Which crystal, of 15 crystals of three elements, reaches a Young's modulus of 70.3 GPa, within 9.0 GPa? Candidates are calculated singly with SevenNet-l3i5 in SevenNet. Below is the volume per atom for each candidate, as found in earlier calculations.

| candidate | structure | volume per atom (Å³) |
|---|---|---|
| Zr2NbO6 | Immm | 11.202 |
| In8As3P5 | Pm | 27.645 |
| TaWC | P3m1 | 13.540 |
| AlGa2P3 | Imm2 | 20.806 |
| MoTe2O9 | Cmmm | 15.139 |
| Y4PN3 | Pm-3m | 16.972 |
| HfTiCl6 | Fm-3m | 30.177 |
| NiPdSi2 | P2_1/m | 13.675 |
| ZrSiO4 | Cmmm | 10.657 |
| TaV2C3 | P-6m2 | 11.741 |
| CoNi2Rh | C2/m | 11.653 |
| NiRuSi | half-Heusler | 13.658 |
| CoNiB | Ima2 | 8.684 |
| GaInSb2 | P3m1 | 33.236 |
| Ni4Si3Ge | P2_1 | 11.876 |

Among crystals of three elements, a larger volume per atom has mostly gone with a lower Young's modulus in earlier results. The choice follows this trend.

1. First: NiPdSi2. Result: 94.4 GPa.
2. Since the value is too high, MoTe2O9 is tried next for its larger volume per atom of 15.139 Å³. It gives 234.6 GPa.
3. The result for MoTe2O9 moved away from the target, against the rule of thumb. So the volume per atom is not all that counts. The search continues. Since the value is too high, In8As3P5 is tried next for its larger volume per atom of 27.645 Å³. It gives 72.3 GPa.

That matches 70.3 GPa within the tolerance. The search stops after three runs.